For WMo3 (P2/m), the strain along [100] under uniaxial stress that gives a volume per atom of 16.33 Å³, within 0.01 Å³, is sought with rVV10 calculations in VASP 6.6.1. The search is limited to runs at 0, +1.5, +3 and +4.5 %.

A first calculation at 0 % yields 16.23 Å³.
The current value is too low. As stretching a crystal usually gives it more volume, the search steps to +1.5 % and obtains 16.32 Å³.
That meets the target of 16.33 Å³ within tolerance. The search stops here, after two runs.